To find where the product of resistivity and mean free path of LuH2 (fluorite) equals 13.352 ×10⁻¹⁶ Ω m² within 0.030 ×10⁻¹⁶ Ω m², we vary the pressure and calculate each setting with LDA in VASP. We compute this quantity only at 0, 2, 4 and 8 GPa.

We start at 0 GPa and obtain 13.535 ×10⁻¹⁶ Ω m². The search starts at one end of the range, where the value turns out too high. The remaining settings all lie on one side, and the run with 4 GPa returns 13.219 ×10⁻¹⁶ Ω m².

A straight line through the last two runs reaches the target at about 2.3 GPa. The nearest available setting, 2 GPa, gives 13.359 ×10⁻¹⁶ Ω m². This run satisfies the tolerance and completes the search.